Finding the share of Hg replaced by Mg that gives CdHg3SeS3 (Amm2) a target mean nearest-neighbour distance

For CdHg3SeS3 (Amm2), the share of Hg replaced by Mg is varied until the mean nearest-neighbour distance comes to 2.506 Å within 0.006 Å. Runs use VASP with MS2. Each run must use one of the following settings: 0, 33.3, 66.7 and 100 %.

Run 1 at 100 %: 2.478 Å. Result of the first run, at the edge of the range: too low. The search therefore moves to the only side left and runs 66.7 %, obtaining 2.493 Å. A straight line through the last two runs reaches the target at about 38 %. The nearest available setting, 33.3 %, gives 2.521 Å. The search ends without a match: the results for 33.3 % and 66.7 %, adjacent settings, lie on either side of 2.506 Å, yet both miss the tolerance. 66.7 % comes closest, giving 2.493 Å. Interpolating linearly between them gives about 51 %.